Calculations with LDA in CP2K locate the strain along [0001] under uniaxial stress that brings the mean nearest-neighbour distance of MgScGaO4 (R3m) to 1.960 Å, within 0.001 Å. Results are available solely for 0, +1.5, +3 and +4.5 %.

Run one, at +4.5 %, gives 1.974 Å.

The value so far is too high. Since stretching a crystal usually moves its atoms apart, the next run uses +1.5 %, which gives 1.964 Å.

A straight line through the last two runs reaches the target at about +0.3 %, and the nearest available setting, 0 %, gives 1.960 Å.

The target of 1.960 Å is thus met within the tolerance.